# Screening crystals of space group R3m by their minimum optical phonon frequency

Which of 15 crystals of space group R3m has a minimum optical phonon frequency of 60 cm⁻¹, within 6 cm⁻¹? To find out, the minimum optical phonon frequency is calculated for one candidate at a time with optB88-vdW in SIESTA 5.4.2.

Before the search begins, it helps to recall the mean nearest-neighbour distance of each candidate, which earlier calculations have already provided. These values are given in the following table.

| candidate | mean nearest-neighbour distance (Å) |
|---|---|
| MoTeS | 2.56 |
| GaInS2 | 2.49 |
| Cd2AsBr | 2.65 |
| Hg2TeSe | 2.75 |
| Zn4TeSe3 | 2.49 |
| SiSnC2 | 1.98 |
| Cd2AsI | 2.69 |
| PdPtS2 | 2.35 |
| NbSbF | 2.51 |
| GaBN2 | 1.67 |
| Cd2AsCl | 2.63 |
| ScSbTeSe2 | 2.83 |
| ZnCdSeS | 2.49 |
| AlBP2 | 2.11 |
| ScBiTeSe2 | 2.86 |

Earlier results for crystals of space group R3m show that those with a larger mean nearest-neighbour distance mostly have a lower minimum optical phonon frequency. This trend guides the choice of which candidate to try next.

Our first calculation is for ScBiTeSe2, and it returns a minimum optical phonon frequency of 45 cm⁻¹. Since the value lies below the target, we turn to a crystal with a smaller mean nearest-neighbour distance, namely ScSbTeSe2 with 2.83 Å, and obtain 51 cm⁻¹. That result is too low, so a crystal with a smaller mean nearest-neighbour distance comes next: Hg2TeSe, whose mean nearest-neighbour distance is 2.75 Å. It gives 13 cm⁻¹. The result for Hg2TeSe moved away from the target, against the rule of thumb, so the mean nearest-neighbour distance is clearly not all that counts. The search continues nonetheless. Because the last value is too low, the next candidate should have a smaller mean nearest-neighbour distance. NbSbF, at 2.51 Å, is chosen and yields 60 cm⁻¹. Because this result meets the target of 60 cm⁻¹ within the tolerance, this crystal is the one the search was after.